At which thickness of a film with (010) faces does the density of states near the Fermi level of TiMoP2 (Imm2) equal 0.755 states/eV per atom, within 0.002 states/eV per atom? PBE calculations in VASP are used to answer this. Runs are available at 5, 6.6, 8.3 and 9.9 Å and at no intermediate or further settings.

The first calculation is done at 9.9 Å and gives 0.529 states/eV per atom. With the first run at the edge of the range giving too low a value, the search could only move in one direction. 8.3 Å was therefore used next and gave 0.680 states/eV per atom. The direction was right, but a larger step is needed. At 5 Å, the result is 0.754 states/eV per atom. The result is within the tolerance, which ends the search. In total, three runs were needed.

The table below records each of the runs described above in the sequence in which they were carried out.

| thickness (Å) | DOS within 0.2 eV of the Fermi level (states/eV per atom) |
|---|---|
| 9.9 | 0.529 |
| 8.3 | 0.680 |
| 5 | 0.754 |